Which biaxial strain in the (100) plane gives Al5GaP6 (Cm) a minimum direct gap of 1.810 eV, within 0.020 eV? This is determined with LDA in CP2K. Geometries come from a prior relaxation with PBEsol. No settings other than 0, +1, +2 and +3 % are available for runs.

The search starts at +2 %, with a result of 1.606 eV.

The result lies below the target, and a single run gives no direction. The run at +1 % gives 1.752 eV.

Not far enough yet. A run further on, at 0 %, yields 1.855 eV.

The search ends without a match. The results for 0 % and +1 %, which are neighbours, bracket 1.810 eV, yet both fall outside the tolerance. The closest is 0 % at 1.855 eV, and linear interpolation puts the target near +0.4 %.